The aim here is to find the share of Si replaced by Mo for which SiC (zinc blende) has a volume per atom of 11.373 Å³, to within 0.100 Å³. Calculations were carried out with GPAW at the PBE level. Runs are available at 0, 25, 50, 75 and 100 % and at no other settings.

A calculation at 75 % gives a value of 12.319 Å³. The value is too high. A further run at 100 % was needed to determine the direction of the trend, and gives 12.807 Å³. A straight line through the last two runs reaches the target at about 27 %. The nearest available setting is 25 %, which gives 11.434 Å³. With the target of 11.373 Å³ now matched within the tolerance, the search ends after three runs.

All runs described above are summarised below, in the order in which they were performed.

\begin{tabular}{lr}
\hline
share replaced (\%) & volume per atom (Å³) \\
\hline
75 & 12.319 \\
100 & 12.807 \\
25 & 11.434 \\
\hline
\end{tabular}